At which biaxial strain in the (001) plane does the in-plane stress of MgZn2O3 (Cmc2_1) come to 2.76 GPa? The answer is found by calculations with PBE in VASP 6.6.1. A deviation of up to 0.60 GPa is accepted. Runs are possible only at the following settings: -3, -1.5, +1.5 and +3 %.

The search starts at -1.5 %. The result is -3.19 GPa. The current value is too low. It is known that more stretching needs more tensile stress. The search therefore moves to +3 %, which gives 5.44 GPa. A straight line through the last two runs reaches the target at about +1.6 %. The nearest available setting is +1.5 %. The run at +1.5 % gives 2.94 GPa. This value lies within the tolerance. The search is complete after three runs.